### Films with (100) faces: search by work function

We search 10 films with (100) faces for one with a work function of 4.91 eV, within 0.03 eV, and calculate each candidate in turn with PBEsol in VASP 6.6.1.

The following table gives the mean nearest-neighbour distance of the candidates, taken from earlier calculations.

```
candidate     crystal structure                    film  mean nearest-neighbour distance (Å)
NiSi(100)                     –  8 Å, Si at the surface                               2.2623
TaNbSb2(100)               Imm2                   5.5 Å                               2.7903
NiPdSi2(100)               P2_1                   4.5 Å                               2.3734
Zr2Pd(100)               I4/mmm                   6.6 Å                               2.7333
Mn2Fe3(100)                C2/m                   5.7 Å                               2.3454
CuAuSn2(100)               Pnnm                  10.5 Å                               2.6331
MnAlGe(100)              P4/nmm                   9.6 Å                               2.4734
FeCoPt(100)                Imm2                   6.6 Å                               2.4499
Ta2Se(100)               P4/nmm                   8.4 Å                               2.6509
CoCu4(100)                 C2/m                   3.7 Å                               2.4455
```

The choice of candidates follows earlier results for films with (100) faces, in which those with a larger mean nearest-neighbour distance mostly show a smaller work function.

The first candidate is TaNbSb2(100), and its work function comes out as 4.29 eV.

Since the value is too low, we try MnAlGe(100), which has a smaller mean nearest-neighbour distance (2.4734 Å). It gives 4.63 eV.

Too low, so we pick NiPdSi2(100), with a smaller mean nearest-neighbour distance of 2.3734 Å, and get 4.89 eV.

This is the crystal we look for, and no further candidates are needed.